We determine the biaxial strain in the (001) plane at which the strain normal to the plane of Si2GeN4 (Pm) reaches 1.48 %, within 0.20 %, using PBEsol calculations in VASP 6.6.1. Calculations are available only at -2.4, -1.2, +1.2 and +2.4 %.

The calculation at +1.2 %, the starting point, gives -0.95 %.

It is known that a crystal that is stretched in a plane usually gets thinner across it. As the result was too low, the search moved to -1.2 % and obtained 0.94 %.

A straight line through the two most recent points meets the target near -1.9 %. The run at -2.4 %, the nearest possible setting, yields 1.87 %.

Between -2.4 % and -1.2 %, two adjacent settings, the result passes through 1.48 % without either run falling within the tolerance. The search thus ends without a match. The nearest result, 1.87 %, belongs to -2.4 %, and interpolation places the target at about -1.9 %.